Calculations with WC, run in GPAW, are used to find the share of In replaced by Ga at which ScIn3O6 (R3) has a formation energy of −2.1586 eV/atom to within 0.0100 eV/atom. The choice of setting is confined to 0, 33.3, 66.7 and 100 %.

At 0 %, the first result is −2.1058 eV/atom. Too high at the first, end-of-range setting. That leaves settings on one side only. The next, 66.7 %, gives −2.2393 eV/atom.

From the last two runs, a linear estimate places the target at roughly 26 %. The run at 33.3 %, the nearest setting, yields −2.1627 eV/atom. That is close enough to −2.1586 eV/atom, and the search finishes here.